The search covers 8 crystals that contain gallium and looks for a bulk modulus of 73 GPa within 1 GPa. Each candidate is calculated in turn with LDA in CP2K 2026.2. The following volumes per atom come from earlier calculations on the candidates.

| candidate | structure | volume per atom (Å³) |
|---|---|---|
| GaB2P3 | Imm2 | 13.72 |
| Ga4SbAsP2 | I-4 | 22.13 |
| AlGaInP3 | P3m1 | 21.48 |
| Al2GaInSb4 | Pm | 29.50 |
| AlGaCdTe4 | I-4 | 30.91 |
| AlGaIn2Sb4 | P-4m2 | 30.79 |
| Al3GaSb2As2 | Cmm2 | 25.17 |
| GaInSe3 | R32 | 22.95 |

For crystals that contain gallium, the bulk modulus is mostly lower where the volume per atom is larger, according to earlier results. The next candidate is chosen on this basis.

Starting with AlGaIn2Sb4, the result is 51 GPa. The result lies below the target, so the search moves to a smaller volume per atom. Al3GaSb2As2, at 25.17 Å³, gives 64 GPa. The last two results give a linear estimate of about 21.28 Å³ for the volume per atom, so AlGaInP3, at 21.48 Å³, is next. It gives 82 GPa. A straight line through the last two results puts the target at a volume per atom of about 23.32 Å³. Of the remaining candidates, GaInSe3 comes nearest (22.95 Å³) and gives 73 GPa. The search stops here, since this crystal matches 73 GPa.